Searching crystals that contain iodine for a chosen effective hole mass

The aim is to find, among 9 crystals that contain iodine, one with an effective hole mass of 1.00 mₑ, within 0.02 mₑ. Candidates are calculated one after another with r2SCAN+rVV10 in VASP.

For each candidate, the band gap is already known from previous calculations. The table lists these values.

| candidate | band gap (eV) |
|---|---|
| BiIO (Pnma) | 2.33 |
| HgI (I4/mmm) | 1.67 |
| ScAgI4 (P2/m) | 1.12 |
| BiSeI (Pnma) | 1.81 |
| PbI2 (R-3m) | 2.61 |
| CdHgI4 (P-4m2) | 1.86 |
| ZrTiI2N2 (Pmm2) | 0.77 |
| SnI2 (Pnma) | 2.11 |
| AsTeI (P3m1) | 1.16 |

Among crystals that contain iodine, a larger band gap mostly goes with a larger effective hole mass, according to earlier results. The search uses this as a guide.

BiIO is calculated first. The result is 0.79 mₑ.

Since the value is too low, PbI2 is chosen next for its larger band gap, 2.61 eV. It gives 1.00 mₑ.

That settles it: this is the crystal that was looked for.